The aim is to find the pressure that brings the lattice parameter a of SrZrAl2O6 (R32) to 5.2272 Å, to within 0.0060 Å. Each run is a calculation with MACE-MPA-0 in MACE. Calculations are available only at 0, 4, 8, 12 and 16 GPa.

Starting at 0 GPa, the result is 5.3160 Å. So far the value is too high. It is known that pressure usually shortens the lattice parameters, and this points to 4 GPa as the next setting. The calculation there gives 5.2825 Å. The last two runs, joined by a straight line, point to about 10.6 GPa. The nearest setting on offer is 12 GPa. It gives 5.2241 Å. Since the value is now within the tolerance, no further runs are needed. The search took three runs in all.